This part of the work searches over biaxial strain in the (010) plane for Al2GaN3 (Cm) until its minimum direct gap matches 4.82 eV to within 0.02 eV, using HSE06@PBE calculations in GPAW 26.7.0. For the geometry, we relied on structures relaxed earlier with PBEsol. For now, the set of settings we can run is limited to -1.5, -0.75, 0, +0.75 and +1.5 %.

At 0 %, the starting point, the result is 4.71 eV. Too low so far. To see which way the value moves, we ran a second point at +1.5 % and got 4.48 eV.

The linear estimate from the two most recent runs is about -0.72 %, so we went to the nearest available setting, -0.75 %. That gives 4.77 eV. The value moved toward the target but fell short, so the next run is further along, at -1.5 %, giving 4.82 eV. This meets the target of 4.82 eV within the tolerance, and the search is finished.

All runs from this round are collected below, oldest first.

```
strain (%)  minimum direct gap (eV)
0                              4.71
1.5                            4.48
-0.75                          4.77
-1.5                           4.82
```